**The Young's modulus across crystals of space group P3m1 and how to hit a target**

Using the unnamed code with PBE, we calculate the Young's modulus of 10 crystals of space group P3m1 one at a time until one comes within 10 GPa of 157 GPa. The table below summarizes what earlier calculations give for the volume per atom of each candidate.

| candidate | volume per atom (Å³) |
|---|---|
| Cd2TeS | 30.92 |
| InB3N4 | 8.06 |
| Si2Ge2PbC | 19.16 |
| Zn6TeSe5 | 24.54 |
| NiPtSi | 13.75 |
| Al2InSbP2 | 25.57 |
| Al3GaIn2N6 | 12.55 |
| Al2GaN3 | 11.03 |
| AlBAsN | 12.59 |
| HfNbCrN3 | 10.61 |

The choice is guided by earlier results for crystals of space group P3m1: those whose volume per atom is larger mostly have a Young's modulus that is lower. First up is Zn6TeSe5, which gives 66 GPa. Since the result is below the target, the next candidate should have a smaller volume per atom. We pick Si2Ge2PbC (19.16 Å³), which gives 43 GPa. This moves away from the target despite the rule of thumb, a reminder that the volume per atom is only a rough guide. We continue with Si2Ge2PbC set aside. With the result below the target, we try Al2GaN3, whose volume per atom of 11.03 Å³ is smaller. Its result is 284 GPa. From a linear estimate based on the last two results, the target lies at a volume per atom of about 15.31 Å³. Among those left, NiPtSi is nearest (13.75 Å³) and gives 156 GPa. This crystal fits the target of 157 GPa, which ends the search.